### A search of crystals of three elements for a chosen effective hole mass

An effective hole mass of 1.601 mₑ, within 0.050 mₑ, is sought among 13 crystals of three elements. The effective hole mass of each candidate is obtained separately from an optB88-vdW calculation in SIESTA 5.4.2.

The following table gives, for each candidate, the minimum direct gap obtained in earlier calculations.

```
candidate  structure  minimum direct gap (eV)
SrSnBr4       P4/nmm                     2.56
Zn6Se5S           Cm                     1.24
WMo3S8         P-6m2                     1.48
Al5As3P2         R3m                     2.20
Mg6Se5S           R3                     2.77
B6AsP5            Cm                     1.39
YAlN2           P3m1                     2.61
SiSnC2           R3m                     2.24
Al4AsP3         Amm2                     1.59
LiScO2      P6_3/mmc                     3.83
Sc2InN3        P-3m1                     2.17
GaAgO2          R-3m                     1.56
K2BrCl          C2/m                     4.62
```

Earlier results for crystals of three elements show that those with a larger minimum direct gap mostly have a larger effective hole mass, and this guides the choice of candidates.

The crystal Mg6Se5S comes first, and its effective hole mass turns out to be 0.665 mₑ.

Since the result lies below the target, the next candidate should have a larger minimum direct gap. The crystal K2BrCl, with 4.62 eV, gives 1.614 mₑ.

This result lies within the tolerance, and the crystal is the one sought.